At which pressure does the volume per atom of Al2B3P2N3 (Cm) come to 9.336 Å³, within 0.050 Å³? Calculations with PBE in the unnamed plane-wave code give the answer. Calculations are available only at the following settings: 0, 5, 10, 15 and 20 GPa.

The first run, at 0 GPa, gives 10.221 Å³. We know that pressure lowers the volume per atom. With the value too high, the next run uses 5 GPa and gives 9.957 Å³. Drawing a straight line through the last two results, we expect the target at about 16.8 GPa. The run at 15 GPa, the nearest setting we can use, gives 9.512 Å³. A linear estimate from the last two runs puts the target near 19.0 GPa. We use the closest available setting, 20 GPa, and get 9.320 Å³. With this result the target of 9.336 Å³ is met, and the search ends.

For reference, all of these runs are collected in the following table, in the order they were carried out.

| pressure (GPa) | volume per atom (Å³) |
|---|---|
| 0 | 10.221 |
| 5 | 9.957 |
| 15 | 9.512 |
| 20 | 9.320 |